Take 15 crystals that contain scandium. We look for a mean nearest-neighbour distance of 2.951 Å, with a tolerance of 0.030 Å. We calculate one crystal after another with PBE in Quantum ESPRESSO 7.5.

The mean atomic mass is available for all candidates. Here are the values:

| candidate | mean atomic mass (u) |
|---|---|
| Sc4ZrTi2O12 (R-3) | 29.4 |
| ScHfB4 (Pmmm) | 44.4 |
| Sc2O3 (P-3m1) | 27.6 |
| Sc3AlGa2N6 (Cm) | 32.1 |
| Y2ScBN4 (I4/mmm) | 36.2 |
| ScCd3Ag4 (Im-3m) | 101.7 |
| Sc3Ga3WO12 (R3) | 37.9 |
| YScInN3 (Imm2) | 48.5 |
| ScBiTeO2 (I4mm) | 82.7 |
| ScAuGe (P4/nmm) | 104.9 |
| Sc2ZrHfO7 (Cmc2_1) | 42.9 |
| ScAl2BN4 (Pm) | 20.7 |
| ScSi4Sn3 (Pm-3m) | 64.2 |
| SrCaScVO6 (I-4) | 32.0 |
| Ba2ScNbSe6 (Fm-3m) | 88.6 |

For crystals that contain scandium, a higher mean atomic mass mostly goes with a larger mean nearest-neighbour distance. That is what earlier results show. So it guides which candidate we pick. Take SrCaScVO6 first. It gives 2.035 Å. We fell short. So we pick ScCd3Ag4, which has a higher mean atomic mass of 101.7 u. The result is 2.946 Å. That is close enough to the target. This crystal is the one, and it took two runs to find.